Finding the biaxial strain in the plane normal to [001] that gives GaN (wurtzite) the band gap I want

The question is at which biaxial strain in the plane normal to [001] the band gap of GaN (wurtzite) reaches 1.76 eV, within 0.01 eV, and PBE calculations in the unnamed code are used to find it. Keep in mind that the available settings are limited to -3, -2.4, -1.8, -1.2, -0.6 and 0 %.

Starting at -1.8 %, the calculation yields 1.78 eV.

The value is above the target. With only one run there is no way to know which direction helps, so a second calculation at -2.4 % follows and yields 1.79 eV.

Drawing a straight line through the two most recent points puts the target near -0.60 %, so the next run is at -0.6 %, the closest setting available, and it yields 1.74 eV.

A straight line through the last two runs reaches the target at about -1.32 %. The nearest available setting is -1.2 %, which gives 1.76 eV.

That meets the target within the tolerance, so we can stop here.